This search looks for the thickness of a film with (11-20) faces at which the mean nearest-neighbour distance of CoPt (WC type) hits 2.4815 Å to within 0.0020 Å, using PBEsol as implemented in VASP. Runs are possible only at 5.4, 6.7, 8 and 9.4 Å.

The first run, at 8 Å, gives 2.4652 Å.

We are below the target and do not yet know which way to move. So the next run is at 5.4 Å, which gives 2.4391 Å.

Wrong direction. So we turn around and try 9.4 Å, which gives 2.4802 Å.

This is within the tolerance, and the search is complete after three runs.